Among 11 crystals of space group P4/mmm, a crystal with a density of states near the Fermi level of 0.171 states/eV per atom, within 0.030 states/eV per atom, was sought. The density of states near the Fermi level was calculated for one candidate at a time with LDA in PySCF. All crystal structures were relaxed beforehand with r2SCAN. The mean atomic mass of each candidate, known beforehand, is listed below.

```json
[
  {"candidate": "Li5ZrAs2N", "mean atomic mass (u)": 32.20},
  {"candidate": "Li5HfAs2N", "mean atomic mass (u)": 41.89},
  {"candidate": "Cd3SnTe2S2", "mean atomic mass (u)": 96.91},
  {"candidate": "Ru2WMo", "mean atomic mass (u)": 120.48},
  {"candidate": "BaSrNb2O6", "mean atomic mass (u)": 50.68},
  {"candidate": "Pt2WMo", "mean atomic mass (u)": 167.49},
  {"candidate": "Li5MoAs2N", "mean atomic mass (u)": 32.72},
  {"candidate": "NbAl3Mo4", "mean atomic mass (u)": 69.71},
  {"candidate": "BaSbPO2", "mean atomic mass (u)": 64.41},
  {"candidate": "NbAlRu2", "mean atomic mass (u)": 80.51},
  {"candidate": "TaNb2AlW4", "mean atomic mass (u)": 141.14}
]
```

For crystals of space group P4/mmm, earlier results indicate that the density of states near the Fermi level tends to be higher when the mean atomic mass is higher. This was used to select the next candidate.

The calculation for TaNb2AlW4, taken first, yields 0.899 states/eV per atom. Too high. Moving to a lower mean atomic mass, the next candidate is Li5HfAs2N (41.89 u), which yields 0.096 states/eV per atom. Connecting the last two results by a straight line gives a mean atomic mass of about 51.16 u for the target. The next candidate, BaSrNb2O6 (50.68 u), gives 0.254 states/eV per atom. The search ended without a match. From the results obtained and the selection rule, the target crystal is expected to have a mean atomic mass between 41.89 u and 50.68 u, but none of the untried candidates falls in this interval. The closest value was obtained for Li5HfAs2N, at 0.096 states/eV per atom.